On the pressure required for a given Poisson's ratio of Rb2S (antifluorite)

Calculations with PBEsol, performed in Quantum ESPRESSO, are used to determine the pressure at which Rb2S (antifluorite) attains a Poisson's ratio of 0.363, to within 0.007. The set of settings at which calculations were possible is limited to 0, 2, 4, 6 and 8 GPa.

The first calculation, at 0 GPa, gives 0.302.

A value that is too low at an extreme setting leaves only one direction open. Accordingly, 4 GPa was examined next, and it gave 0.398.

The last two results, joined by a straight line, indicate a setting of about 2.5 GPa. The next run uses the closest available value, 2 GPa, and gives 0.360.

Since this agrees with the target of 0.363 to within the tolerance, the search concludes after three runs.